Among 9 crystals with the zinc-blende structure, one with a density of states near the Fermi level of 0.366 states/eV per atom, within 0.030 states/eV per atom, is sought. Each candidate gets its own r2SCAN calculation in VASP. Relaxation was done separately, with PBEsol, ahead of these calculations. The table gives the mean atomic mass of each candidate, known in advance.

```
candidate  mean atomic mass (u)
HfN                       96.25
NiGe                      65.66
NbP                       61.94
GaBi                     139.35
FeN                       34.93
NiAs                      66.81
MnSi                      41.51
MoN                       54.98
IrSi                     110.15
```

Guide for the choice: in earlier results for crystals with the zinc-blende structure, mean atomic mass and density of states near the Fermi level mostly move in opposite directions, a higher mean atomic mass with a lower density of states near the Fermi level.

1. First candidate: GaBi, with a density of states near the Fermi level of 0.063 states/eV per atom.
2. To raise the result, the next crystal has a lower mean atomic mass: IrSi, at 110.15 u. Its calculation gives 0.353 states/eV per atom.

That matches the target of 0.366 states/eV per atom within the tolerance. Search done after two runs.